We look for the share of Ni replaced by Co at which Ni3BrCl5 (Cm) has a volume per atom of 20.36 Å³, within 0.03 Å³. The runs use rev-vdW-DF2 in VASP. The calculations are restricted to the settings 0, 33.3, 66.7 and 100 %.

The search begins at 0 %, where the value is 20.14 Å³.

The first run lies at a limit of the range, and its result is too low. Only one direction is left. The run at 33.3 % gives 20.34 Å³.

The result lies within the tolerance, and the search stops here, after two runs.